### Searching crystals that contain barium for a target formation energy

For 11 crystals that contain barium, r2SCAN calculations in GPAW 26.7.0 determine the formation energy one crystal at a time until one matches -3.0392 eV/atom within 0.0900 eV/atom.

Earlier calculations give the volume per atom of each candidate, listed below.

| candidate | volume per atom (Å³) |
|---|---|
| BaZrFe2O6 (P4/mmm) | 11.5 |
| BaRuO3 (cubic perovskite) | 13.0 |
| CsBaH3 (cubic perovskite) | 28.1 |
| Ba2TiSnO6 (Pmm2) | 13.6 |
| BaHfAl2O6 (P4/mmm) | 10.5 |
| BaO (NiAs type) | 20.9 |
| BaTiO3 (P6_3/mmc) | 14.8 |
| BaPbO3 (cubic perovskite) | 15.8 |
| Ba2AgSb (Heusler) | 36.4 |
| Ba3Si6N2O12 (P-3) | 14.0 |
| BaAs (P-6m2) | 36.8 |

In earlier results, crystals that contain barium whose volume per atom is larger mostly show a formation energy that is higher. The choice of candidates relies on this. We start with CsBaH3, whose formation energy comes out as -0.3942 eV/atom. The result exceeds the target. We pick BaHfAl2O6, with a smaller volume per atom of 10.5 Å³, and obtain -3.0900 eV/atom. The result falls within the tolerance of the target, so this crystal is the one sought, found after two runs.